The aim was to find the pressure at which the minimum direct gap of InB7N8 (Amm2) reached 3.17 eV, within 0.01 eV. Calculations with PBE0@PBE in GPAW were used. The calculations used structures relaxed beforehand with rev-vdW-DF2. Runs were possible only at 0, 1, 2 and 4 GPa.

The first run, at 0 GPa, gave 3.08 eV.

Run 1, at the end of the range, fell short of the target. The search therefore continued on the one remaining side with 1 GPa, which gave 3.13 eV.

A linear estimate from the last two runs put the target near 1.8 GPa. The run at 2 GPa, the closest setting available, gave 3.15 eV.

Since the last step had not gone far enough, the search continued to 4 GPa, which gave 3.17 eV.

As this lay within the tolerance, the search stopped here, having used four runs.